The question here is at which biaxial strain in the (0001) plane the mean nearest-neighbour distance of AlBiSb2Te6 (R3m) reaches 2.9757 Å, within 0.0010 Å. We answer it with r2SCAN+D3(BJ) calculations in VASP. The set of settings that can be run is fixed to 0, +0.8, +1.6 and +2.4 %.

The first run, at +2.4 %, gives 2.9920 Å. The current result is too high. It is known that stretching a crystal usually moves its atoms apart, so the search continues with +0.8 %. This gives 2.9752 Å. This meets the target within the tolerance. The search took two runs in total. Exactly 2.9757 Å would correspond to about +0.848 %, going by interpolation between the runs.